Finding the biaxial strain in the (0001) plane that gives SiGe3 (P3m1) a chosen volume per atom

The aim is to find the biaxial strain in the (0001) plane at which the volume per atom of SiGe3 (P3m1) reaches 21.98 Å³, within 0.10 Å³. Calculations with PBE in VASP are used to answer this. At settings other than -4.5, -3, -1.5 and 0 %, no runs could be done.

A first run at 0 % results in 22.79 Å³. Up to this point the value was too high. It is known that stretching a crystal usually gives it more volume, so the search moved to -1.5 % and obtained 22.22 Å³. The direction was right, but the step was too small. A run further on, at -3 %, gives 21.65 Å³. The search ended without a match. Between the adjacent settings -3 % and -1.5 % the result passes 21.98 Å³, but neither setting is within the tolerance. The best is -1.5 %, with 22.22 Å³, and a straight line between the two points reaches the target at about -2.1 %.